The search concerns which of 13 crystals that contain selenium has a transverse speed of sound of 1.70 km/s to within 0.03 km/s. Candidates are evaluated one by one using PBE+D3(BJ) in SIESTA 5.4.2.

Known values of the mean atomic mass are given for all candidates in the following table.

| candidate | structure | mean atomic mass (u) |
|---|---|---|
| CdSe | P3_221 | 95.69 |
| Mg3Ag2Se4 | P-43m | 67.17 |
| Zn3Hg3Te2Se3S | P31m | 110.17 |
| MgZn3Se4 | Pmm2 | 67.04 |
| ZnSe | wurtzite | 72.18 |
| ZnCdSe2 | P3m1 | 83.93 |
| ZnHgTeSe | P3m1 | 118.14 |
| MgSe | wurtzite | 51.64 |
| Cd2TeSe | P3m1 | 107.85 |
| ZnCdHgSe3 | P3m1 | 102.55 |
| CdSe | wurtzite | 95.69 |
| Cd2TeSe | R3m | 107.85 |
| ZnSe | P6_222 | 72.18 |

The choice of candidates is guided by earlier results for crystals that contain selenium, in which those with a higher mean atomic mass mostly show a lower transverse speed of sound. For Cd2TeSe (R3m), chosen as the starting candidate, the transverse speed of sound is found to be 1.42 km/s. As the result is too low, CdSe (P3_221) is calculated next, its mean atomic mass of 95.69 u being lower. It yields 1.69 km/s. This crystal is therefore the one sought, and the search was ended after two runs.